Searching crystals of three elements for a given minimum direct gap

The aim is to find, among 12 crystals of three elements, a crystal whose minimum direct gap is 3.74 eV to within 0.10 eV. Candidates were calculated one after another using HSEsol in the unnamed code. Structural relaxation was carried out beforehand with rVV10, and the resulting structures were used without further change. The following table gives the previously known mean atomic mass for every candidate.

| candidate | structure | mean atomic mass (u) |
|---|---|---|
| AlB5N6 | P-6m2 | 13.8 |
| GePbO2 | P4/nmm | 78.0 |
| Sc2Ge2O5 | P-3m1 | 35.0 |
| Lu2Ge2O5 | P-3m1 | 63.9 |
| HfPdS4 | P2/m | 68.9 |
| WMo3S8 | P-6m2 | 60.7 |
| AlB2N3 | Amm2 | 15.1 |
| GePbSe2 | P4mm | 109.4 |
| InB2N3 | C2/m | 29.7 |
| Ga2BrN | P3m1 | 58.3 |
| WMo3O12 | Pm | 41.5 |
| MgGeO2 | P4/nmm | 32.2 |

Within crystals of three elements, the mean atomic mass and the minimum direct gap have mostly moved in opposite directions in earlier results, those with a higher mean atomic mass having a smaller minimum direct gap. The next candidate is chosen accordingly. The value obtained for MgGeO2, the starting candidate, is 3.04 eV. The next candidate is AlB2N3, selected for its lower mean atomic mass of 15.1 u, since the previous value was too low. Its result is 3.75 eV. The result falls within the tolerance, so this crystal is the one that was looked for, and the search ends after two runs.